## How the band gap of Bi3SbPClO4 (Cm) responds to biaxial strain in the (001) plane

This search looks for the biaxial strain in the (001) plane that brings the band gap of Bi3SbPClO4 (Cm) to 1.023 eV. A deviation of up to 0.008 eV is accepted. All runs use PBE+D3 in VASP 6.6.1. The atomic positions and cell shapes were taken from a prior PBE relaxation. Calculations could be carried out at -1.2, 0, +1.2 and +2.4 % and at no other settings.

We begin at +2.4 %. The result is 1.127 eV. Since the first setting lies at one end of the range, a result that is too high leaves only one side open. The search moves to +1.2 %. This run gives 1.073 eV.

A linear estimate from the last two points puts the target near +0.1 %. We run at 0 %, the closest setting available. The result is 1.018 eV. The result is within the tolerance. No further runs are needed.